Adjusting the share of Ag replaced by Au to reach a set density in InAg (Pm)

At which share of Ag replaced by Au does the density of InAg (Pm) come to 8.9 g/cm³, within 0.2 g/cm³? This was determined from r2SCAN calculations performed in VASP. Runs are available at 0, 60, 80 and 100 % and at no other settings.

The first run was performed at 60 % and gave 10.6 g/cm³. The value is too high, and one point alone does not indicate the direction of the trend. A second run at 0 % gave 8.8 g/cm³. With this value inside the tolerance, the search was concluded. An interpolation between the runs indicates that 8.9 g/cm³ itself would be obtained at roughly 3.3 %.